The aim was to find the share of As replaced by P that brings the transverse speed of sound of InAs (zinc blende) to 2.41 km/s, within 0.02 km/s. The calculations used revPBE+D3(BJ) in SIESTA 5.4.2. The calculations are limited to 25, 50, 75 and 100 %.

A first calculation at 100 % yielded 2.55 km/s.

The search began at an extreme setting. That run gave a value above the target. All remaining candidates therefore lie on one side. The next run, at 50 %, gives 2.33 km/s.

The last two runs define a straight line that meets the target at roughly 68 %. The nearest setting we could use was 75 %, and it gave 2.41 km/s.

This lies within the tolerance of the target value. No further runs are needed.